Task: tune the share of In replaced by Ga until InP (zinc blende) has a longitudinal speed of sound of 6.09 km/s, within 0.07 km/s. All runs are PBEsol in VASP. The available settings are limited to 0, 25, 50, 75 and 100 %, and the answer must be sought among these.

The first run, at 75 %, gives 5.68 km/s. Too low so far. To see which direction helps, a second run at 50 %: 5.33 km/s. That went the wrong direction. Next is 100 % on the other side, which gives 6.11 km/s. This falls within the tolerance of the target, and the search ends after three runs.